For Al3In3Sb4P2 (P3m1), find the pressure at which the lattice parameter a comes to 4.3404 Å within 0.0020 Å. Each run is a calculation with r2SCAN in VASP 6.6.1. At settings other than 0, 0.5, 1 and 2 GPa, no runs are possible.

Starting at 0 GPa, the result is 4.3531 Å. The value so far is too high. Since pressure usually shortens the lattice parameters, the next setting is 0.5 GPa, which gives 4.3400 Å. The search therefore ends here, after two runs, with a result close enough to 4.3404 Å. An interpolation between the runs puts exactly 4.3404 Å at about 0.485 GPa.